We want the biaxial strain in the (0001) plane at which TiAl3O6 (R3) has a volume per atom of 9.26 Å³, to within 0.01 Å³. To find it we run MACE-MPA-0 in MACE 0.3.16 at several settings. Only 0, +0.75, +1.5 and +2.25 % are available as settings for a run.

Our first setting is +1.5 %. It gives 9.35 Å³. The value so far is too high. Since stretching a crystal usually gives it more volume, the next setting to try is +0.75 %, which gives 9.26 Å³. That is within the tolerance, so the search ends here.